### Finding the biaxial strain in the (0001) plane at which Nb5C2N3 (R-3m) reaches a chosen density

For Nb5C2N3 (R-3m), the question is what biaxial strain in the (0001) plane gives a density of 8.109 g/cm³, within 0.010 g/cm³. Runs at different settings were calculated in VASP 6.6.1 with PBEsol. Calculations can only be carried out at the following settings: -1.2, 0, +1.2 and +2.4 %.

A first run is made at 0 %, and it gives 8.210 g/cm³. Because stretching a crystal usually lowers its density, and the value at this point is too high, it makes sense to move to +2.4 %. This run gave 8.015 g/cm³. Drawing a straight line through the last two results puts the target at about +1.2 %. The closest available setting is +1.2 %, and there the value is 8.115 g/cm³. This meets the target of 8.109 g/cm³ within the tolerance, and the search ends.